## Target lattice parameter c for Al7As4P3 (C2) through adjustment of the share of As replaced by Sb

For Al7As4P3 (C2), we search for the share of As replaced by Sb that brings the lattice parameter c to 9.342 Å within 0.020 Å. Each run is a PET-OMat-S calculation in UPET. The choice is limited to 0, 25, 50, 75 and 100 %. Runs at other settings are not possible.

The search begins at 0 %, with a result of 8.911 Å. Because the first run already sat at the end of the range and came out too low, every remaining setting lies on one side of it. We therefore continued with 50 % and obtained 9.120 Å.

The last step went the right way but not far enough, so we go on to 75 %. It gives 9.236 Å. A straight line through the last two runs reaches the target at about 98 %. The nearest available setting is 100 %, which gives 9.345 Å. That is close enough to the target of 9.342 Å, and the search stops after four runs.